Which of 13 films that contain aluminium has an ionisation energy of 5.7 eV, within 0.1 eV? To answer this, the candidates are calculated one at a time with r2SCAN in VASP 6.6.1. All structures had first been relaxed with PBEsol. Earlier calculations give the band gap for every candidate. They are listed below.

```json
[
  {"candidate": "AlAgSeS(010)", "crystal structure": "Cc", "film": "12.2 Å", "band gap (eV)": 2.140},
  {"candidate": "Al4InAs2P3(100)", "crystal structure": "Imm2", "film": "8.0 Å", "band gap (eV)": 1.441},
  {"candidate": "AlGa2Sb3(010)", "crystal structure": "Imm2", "film": "19.5 Å", "band gap (eV)": 0.722},
  {"candidate": "Li2AlGaO4(010)", "crystal structure": "C2/m", "film": "7.1 Å", "band gap (eV)": 3.197},
  {"candidate": "AlAs(110)", "crystal structure": "zinc blende", "film": "10.0 Å", "band gap (eV)": 1.069},
  {"candidate": "AlGaPN(11-20)", "crystal structure": "P3m1", "film": "3.5 Å", "band gap (eV)": 2.794},
  {"candidate": "Al4GaP5(11-20)", "crystal structure": "R3m", "film": "7.7 Å", "band gap (eV)": 1.638},
  {"candidate": "LiAlS2(11-20)", "crystal structure": "R3m", "film": "11.3 Å", "band gap (eV)": 2.666},
  {"candidate": "Al4GaSb4P(11-20)", "crystal structure": "R3m", "film": "8.5 Å", "band gap (eV)": 0.971},
  {"candidate": "Sc4AlN5(110)", "crystal structure": "I4/mmm", "film": "8.8 Å", "band gap (eV)": 0.775},
  {"candidate": "Al4SbAs2P(11-20)", "crystal structure": "R3m", "film": "8.1 Å", "band gap (eV)": 1.149},
  {"candidate": "Al2B2PN3(010)", "crystal structure": "Cm", "film": "4.0 Å", "band gap (eV)": 0.965},
  {"candidate": "AlSb(11-20)", "crystal structure": "wurtzite", "film": "10.9 Å", "band gap (eV)": 1.367}
]
```

Earlier work on films that contain aluminium gives a rule. A larger band gap mostly means a higher ionisation energy. The search follows this rule.

The search begins with AlGa2Sb3(010), which gives 4.8 eV. This falls short of the target. The next crystal, Al4GaP5(11-20), has a larger band gap of 1.638 eV. Its result is 6.0 eV. By a linear estimate, the target needs a band gap of about 1.409 eV. Among the remaining crystals, Al4InAs2P3(100) is closest (1.441 eV). It gives 5.6 eV. This crystal is the one sought. The search took three runs.